To find which of 12 crystals that contain oxygen reaches a density of 6.2 g/cm³ (within 0.2 g/cm³), I calculated candidates one after the other using SevenNet-l3i5 in SevenNet 0.13.0.

The table gives the mean atomic mass, known beforehand, for each candidate.

```
candidate,mean atomic mass (u)
AgAuO2 (R-3m),84.2
LiNb4O5F (P4/mmm),43.4
TiNbO4 (Imm2),34.1
La2SO2 (P-3m1),68.4
Hf2GeO6 (Immm),58.4
Ag4SeSO8 (F222),47.9
SnSiO4 (I-4),35.1
La2LuScO6 (P3m1),59.4
HfTiCd2O6 (R3),54.7
GaAgO2 (P3m1),52.4
ScAl2GaO6 (Imm2),26.5
MgZnCd3O5 (Cm),50.7
```

To choose, I relied on what earlier results show for crystals that contain oxygen: where the mean atomic mass is higher, the density is mostly higher too. AgAuO2 came first and gave 9.0 g/cm³. Too high, so I picked La2LuScO6, whose mean atomic mass of 59.4 u is lower. Its result was 6.8 g/cm³. A straight line through the last two results puts the target at a mean atomic mass of about 52.6 u. Of the candidates left, GaAgO2 comes nearest (52.4 u), and it gave 6.3 g/cm³. That puts it within the tolerance, so I stopped the search with this crystal.